### Choosing biaxial strain in the (001) plane to set the band gap of TiSiO4 (C2)

The aim is to find the biaxial strain in the (001) plane at which TiSiO4 (C2) has a band gap of 3.772 eV, to within 0.006 eV. I use RPBE in SIESTA 5.4.2. All calculations start from structures relaxed with PBEsol. I can run calculations only at the following settings: 0, +0.5, +1 and +1.5 %.

The first run, at 0 %, gives 3.897 eV. My first run used the setting at one end of the range, and its result came out too high. That leaves only settings on one side, so I ran +1 % next, which gives 3.825 eV.

From a straight line through the last two points, the target lies at roughly +1.74 %. I use +1.5 % and get 3.773 eV. This result lies within the tolerance of the target, and I stop after three runs.